**Finding the biaxial strain in its plane at which ZrTi3P2Te4 (single layer) reaches a set film height**

Aim: find the biaxial strain in its plane at which the film height of ZrTi3P2Te4 (single layer) reaches 6.336 Å, within 0.010 Å. Calculations with PBEsol in VASP answer this. The available settings are 0, +1.5, +3 and +4.5 %. No other setting can be run.

The first run, at 0 %, gives 6.415 Å. The first run used a setting at one end of the range. Its value was too high. Only settings on one side remain. The next run uses +3 %. It gives 6.263 Å. The last two runs define a straight line. It meets the target near +1.6 %. The closest setting is +1.5 %, which gives 6.339 Å. The target 6.336 Å is met within the tolerance. The search ends here.